At which strain along the line at right angles to a shortest lattice vector under uniaxial stress does the band gap of W2Se3S (single layer) come to 1.65 eV, within 0.01 eV? The search answers this with r2SCAN calculations in GPAW 26.7.0. Calculations are available only at -0.8, 0, +0.8 and +1.6 %.

The search starts at 0 %. The result is 1.70 eV. The value so far is above the target. The direction of change is not yet known. A second run at +0.8 % gives 1.66 eV. The target of 1.65 eV is reached within the tolerance. The search ends after two runs.